**Solving for the share of S replaced by Se at which SbSI (P2_1/m) reaches a target density**

Task: find the share of S replaced by Se that brings the density of SbSI (P2_1/m) to 5.00 g/cm³. The result may deviate by 0.03 g/cm³. We compute with PBEsol in VASP. We can run the calculation at 0, 25, 50, 75 and 100 %, and at no other setting.

We start at 0 %. The result is 4.83 g/cm³. An extreme setting was tried first. The value there is too low. Only one direction is left open. Setting 25 % is run next. It yields 4.98 g/cm³. That lies within the tolerance. The search took two runs.